### Selecting from bromine-doped crystals by maximum gap near the Fermi level

Which of 11 bromine-doped crystals has a maximum gap near the Fermi level of 0.974 eV, within 0.100 eV? The maximum gap near the Fermi level is calculated with PBE in GPAW, one candidate at a time. Known values of distance to the site's neighbours from earlier calculations:

```
candidate  crystal structure                                                               defect  mean distance to neighbours (Å)
Li2S                    Immm  Br-doped, +3.6% biaxial strain in the (110) plane, cell of 24 atoms                           2.7530
GeSe                       –                                    Br-doped, sheet, cell of 36 atoms                           2.9226
Zn3CdS4                 P3m1                                           Br-doped, cell of 32 atoms                           2.7644
Pt4SeS7                    –                                    Br-doped, sheet, cell of 36 atoms                           2.7145
SnS2                       –                                    Br-doped, sheet, cell of 36 atoms                           2.9284
HfSnS4                  Imma                                           Br-doped, cell of 24 atoms                           2.9185
GeSnTeSe                 R3m                                           Br-doped, cell of 28 atoms                           3.0220
LiGaS2                 I-42d                                           Br-doped, cell of 32 atoms                           2.6233
MoTeS                      –                                    Br-doped, sheet, cell of 36 atoms                           2.6742
WS2                        –                                    Br-doped, sheet, cell of 36 atoms                           2.6692
CsRbCl2O6                R3m                                           Br-doped, cell of 30 atoms                           1.7031
```

For bromine-doped crystals, earlier results link a larger distance to the site's neighbours to lower values of maximum gap near the Fermi level in most cases, which guides the choice of candidate.

First comes Br-doped Pt4SeS7, which gives 1.333 eV. The value is too high, so Br-doped Zn3CdS4 is tried next for its larger distance to the site's neighbours of 2.7644 Å. It gives 1.473 eV. The result for Br-doped Zn3CdS4 moved away from the target, against the rule of thumb, so the distance to the site's neighbours is not all that counts. The search goes on. Since the value is too high, we picked Br-doped GeSe, which has a larger distance to the site's neighbours of 2.9226 Å. The result is 0.986 eV. This crystal is the one looked for, found after three runs.